The question addressed was which of 11 point defects in crystals that contain silicon attains a substitution energy of 0.61 eV, within 0.08 eV. The substitution energy was calculated successively for single candidates, using PET-OMat-S with UPET.

The table below gives the change in volume per atom of each candidate, as obtained in earlier calculations.

| candidate | crystal structure | defect | change in volume (%) |
|---|---|---|---|
| HfSi2SnO8 | I-4m2 | In-doped, cell of 36 atoms | 4.4 |
| Si5SnC6 | Pm | Ga-doped, cell of 24 atoms | 1.7 |
| SiC | R3m | N-doped, cell of 40 atoms | -0.7 |
| La2CuAgSi2 | P-6m2 | Pb-doped, cell of 24 atoms | 1.7 |
| SiGe3 | P-4m2 | Ga-doped, cell of 64 atoms | 0.3 |
| Si9Ge | R3m | As-doped, cell of 40 atoms | 0.2 |
| W3Si5Ge | Fmm2 | Ga-doped, cell of 27 atoms | 0.7 |
| Si7Ge3 | R3m | Al-doped, cell of 30 atoms | 0.7 |
| Rh3Si2 | P-3m1 | Pt-doped, cell of 30 atoms | 0.5 |
| Si3GeSn2N8 | Imm2 | Ga-doped, cell of 28 atoms | 2.5 |
| W3MoSi8 | Pmmm | Ge-doped, cell of 24 atoms | 0.8 |

The selection is guided by earlier results for point defects in crystals that contain silicon, in which a larger change in volume per atom mostly went with a higher substitution energy.

For Ga-doped SiGe3, calculated first, the result was 0.06 eV. Since the last result was too low, a candidate with a larger change in volume per atom was taken. For Ga-doped W3Si5Ge (0.7 %), 0.56 eV was obtained. This crystal meets the tolerance and is recorded as the result of the search, which required two runs.